## Target minimum direct gap: a search among films with (100) faces

Among 12 films with (100) faces, we want one whose minimum direct gap is 4.5 eV, within 0.2 eV. The minimum direct gap is calculated for each candidate in turn, with r2SCAN in the unnamed code. The mean nearest-neighbour distance for each candidate is already known from earlier calculations:

| candidate | crystal structure | film | mean nearest-neighbour distance (Å) |
|---|---|---|---|
| Al2O3(100) | C2/m | 11.6 Å | 1.78 |
| MgTaNbO6(100) | P-42_1m | 4.7 Å | 1.87 |
| Cd4HgTe4Se(100) | Imm2 | 9.1 Å | 2.72 |
| CdSn2O3(100) | C2/m | 4.6 Å | 2.08 |
| Al2Ga3Sb4As(100) | Imm2 | 4.3 Å | 2.55 |
| SrTiO3(100) | I4/mcm | 8.2 Å | 2.00 |
| KAlClF3(100) | – | 7 Å, Cl at the surface | 1.94 |
| Mg2ZnCdSe4(100) | I-42m | 8.9 Å | 2.44 |
| ZrGeO4(100) | C2/m | 16.9 Å | 1.85 |
| Ca2PtO4(100) | Pbam | 8.6 Å | 2.09 |
| GeSn2C(100) | Pmn2_1 | 3.9 Å | 2.22 |
| BaZn2P2(100) | I4/mmm | 5.9 Å | 2.54 |

Within films with (100) faces, the minimum direct gap is mostly smaller when the mean nearest-neighbour distance is larger, based on earlier results. We lean on that here.

We start with Al2O3(100). Its minimum direct gap is 5.4 eV.

Too high. Next is MgTaNbO6(100), whose mean nearest-neighbour distance is larger at 1.87 Å, and it gives 3.6 eV.

A straight line through the last two results puts the target at a mean nearest-neighbour distance of about 1.83 Å. Of the crystals left, ZrGeO4(100) comes nearest, at 1.85 Å, and it gives 4.4 eV.

The search is done, since this crystal is the match. Total: three runs.